Using PBE+D3(BJ) in the unnamed code, we look for the biaxial strain in the (0001) plane that brings the density of NbSe2 (CdI2 type) to 6.91 g/cm³, with a tolerance of 0.01 g/cm³. The available settings are limited to -3, -2, -1 and 0 %.

The first calculation is done at -1 %. It comes out at 6.81 g/cm³. Our current value is too low, and stretching a crystal usually lowers its density. The search therefore moves to -3 %, which gives 7.01 g/cm³. A linear estimate from the last two runs points to about -2.0 %. The nearest setting we can use is -2 %, and it gives 6.91 g/cm³. That is within the tolerance, so the search ends here.